The task: find, among 13 crystals that contain selenium, a crystal whose Debye temperature equals 345.9 K to within 7.0 K. SevenNet-l3i5 calculations in SevenNet handle one candidate at a time. We start from the volume per atom of the candidates, which earlier calculations provide and the following table shows.

```
candidate            structure  volume per atom (Å³)
Sr2Li2SeSF2               P4mm                 18.71
CdSe                  wurtzite                 29.98
GePbSeS                 P4/mmm                 25.45
Gd2TeSe                   R-3m                 27.64
WSeO6                     P4mm                 13.57
Zn2Be2TeSe3               Pmm2                 21.95
AlGaIn2Te3Se              Immm                 27.88
NbCu3SeS3                  R3m                 21.68
Mg6Se5S                     R3                 26.30
ZnHgTeSe                  P3m1                 30.07
ZnCd5Se5S                   Pm                 28.14
Ag2SiSe3                Cmc2_1                 25.44
LaAlSe3       cubic perovskite                 23.99
```

For crystals that contain selenium, earlier results link a larger volume per atom mostly to a lower Debye temperature. We pick candidates with this in mind. WSeO6 comes first. Its Debye temperature is 427.1 K. That is too high, so we take a crystal with a larger volume per atom: Sr2Li2SeSF2, with 18.71 Å³. It gives 344.6 K. That matches the target 345.9 K within the tolerance, and the search stops at this crystal after two runs.